### The maximum zone-centre phonon frequency without LO shift of crystals that contain strontium and the choice of one crystal to match a target

Using MACE-MPA-0 in MACE, we calculated the maximum zone-centre phonon frequency without LO shift of one candidate at a time, looking among 11 crystals that contain strontium for a value of 791.63 cm⁻¹ within 7.00 cm⁻¹. From earlier calculations, the mean nearest-neighbour distance was available for all candidates, as shown here.

\begin{tabular}{lrr}
\hline
candidate & structure & mean nearest-neighbour distance (Å) \\
\hline
Sr2ZrPbO6 & Amm2 & 2.19 \\
Sr2RuBiO6 & Fm-3m & 2.21 \\
Sr2HfTaO6 & C2/m & 2.16 \\
BaSr2Zr3O9 & P4/mmm & 2.27 \\
Sr2CdGeO5 & Pmm2 & 2.08 \\
SrCaZr2O6 & Cmmm & 2.20 \\
SrNb2Sn3O9 & P-3m1 & 2.12 \\
SrHfSnPbO6 & Pmmm & 2.23 \\
Ba2SrSn3O9 & P-3m1 & 2.25 \\
Sr2ZrTiSe6 & P4/mmm & 2.73 \\
Sr2HgB2O6 & R-3m & 1.72 \\
\hline
\end{tabular}

The choice was guided by earlier results for crystals that contain strontium: among them, a larger mean nearest-neighbour distance mostly came with a lower maximum zone-centre phonon frequency without LO shift. The search started with Sr2HfTaO6. Its maximum zone-centre phonon frequency without LO shift was 688.47 cm⁻¹. Since the value was below the target, the search moved to a smaller mean nearest-neighbour distance with Sr2CdGeO5, at 2.08 Å, which gave 794.97 cm⁻¹. With the value inside the tolerance around the target of 791.63 cm⁻¹, this crystal was the answer, found after two runs.